## The ionisation energy of films that contain arsenic: a search for a set value

We look for an ionisation energy of 4.88 eV, within 0.05 eV, among 12 films that contain arsenic. Each candidate is calculated separately. The method is PBEsol, the program VASP.

The mean nearest-neighbour distance of every candidate is known from earlier calculations. Here they are.

| candidate | crystal structure | film | mean nearest-neighbour distance (Å) |
|---|---|---|---|
| Al2InAsP2(11-20) | P3m1 | 4.0 Å | 2.36 |
| CaAgAs(11-20) | P6_3/mmc | 8.8 Å | 2.68 |
| GaIn2SbAs2(010) | Cm | 6.4 Å | 2.55 |
| Al2BAs3(010) | Imm2 | 22.8 Å | 2.22 |
| In2AsP(11-20) | R3m | 4.2 Å | 2.52 |
| In3SbAsP(010) | Cm | 6.5 Å | 2.61 |
| In5SbAs4(100) | I-4m2 | 6.6 Å | 2.66 |
| Ga4CdAs4S(11-20) | R3m | 6.0 Å | 2.41 |
| Al6SbAs5(10-10) | P31m | 6.1 Å | 2.45 |
| KSn2AsBr2(11-20) | P-6m2 | 8.3 Å | 2.92 |
| GaInAsP(11-20) | R3m | 4.1 Å | 2.38 |
| In5Sb3As2(11-20) | R3m | 4.5 Å | 2.69 |

Among films that contain arsenic, a larger mean nearest-neighbour distance mostly goes with a lower ionisation energy. Earlier results show this. It guides our choice.

1. We begin with KSn2AsBr2(11-20) and obtain 4.04 eV.
2. This is too low. So we pick a crystal with a smaller mean nearest-neighbour distance: In3SbAsP(010), with 2.61 Å. It gives 4.90 eV.

It is within the tolerance, so the search ends with this crystal.